Which pressure gives NaLaZr2O6 (Pmm2) a lattice parameter c of 4.1947 Å? We accept any result within 0.0100 Å. To find out, we run SevenNet-0 calculations in SevenNet 0.13.0. Keep in mind that only a few settings are available. They are 0, 3, 6 and 9 GPa.

First we try 6 GPa. We obtain 4.1302 Å. The current value is too low. Here the physics helps, since pressure usually shortens the lattice parameters. The next setting is therefore 3 GPa. It gives 4.1734 Å. The last step went the right way. It did not go far enough. So we continue to 0 GPa, which gives 4.2276 Å. We are left with two neighbouring settings, 0 GPa and 3 GPa. Their results enclose the target, 4.1947 Å. Still, neither is close enough. The best we have is 3 GPa, which gives 4.1734 Å. A linear estimate puts the target at about 1.8 GPa.